Biaxial strain in the (001) plane required for a target mean nearest-neighbour distance in LuIr (CsCl type)

The question is which biaxial strain in the (001) plane brings the mean nearest-neighbour distance of LuIr (CsCl type) to 2.8661 Å, within 0.0008 Å. Calculations with PBEsol in VASP 6.6.1 answer it. The available settings are limited to -0.5, 0, +0.5 and +1 %.

At 0 % the result is 2.8714 Å. Stretching a crystal usually moves its atoms apart. With the value too high, the next run uses -0.5 % and gives 2.8666 Å. The result lies within tolerance. Total: two runs.